We determine, with PBE calculations in VASP, the pressure that brings the band gap of HfO2 (fluorite) to 3.880 eV within 0.006 eV. Calculations are available only at 0, 4, 8 and 12 GPa.

The search begins at 4 GPa, with a result of 3.839 eV. Being below the target, this result alone does not show which way to move. A run at 0 GPa gives 3.798 eV. A straight line through the last two runs reaches the target at about 8.0 GPa. The nearest available setting is 8 GPa, which gives 3.878 eV. With this result inside the tolerance, the search is complete after three runs.

The following table collects every run described above, ordered as they were carried out.

```
pressure (GPa)  band gap (eV)
4                       3.839
0                       3.798
8                       3.878
```